Finding the pressure that gives CoSi2 (fluorite) a wanted change in volume per atom

At what pressure does CoSi2 (fluorite) have a change in volume per atom of -0.69 %, to within 0.10 %? I find out with calculations in VASP, using r2SCAN. Calculations can be done at 1.5, 3, 4.5 and 6 GPa and at no other settings.

The run at 3 GPa comes first and gives -1.45 %. Too low. To find the direction I need a second point, and at 6 GPa I obtain -2.79 %. On a straight line through the last two runs the target lies at about 1.3 GPa, so I go to 1.5 GPa, the nearest setting on offer. It gives -0.74 %. The result falls inside the tolerance, and I stop the search at this point.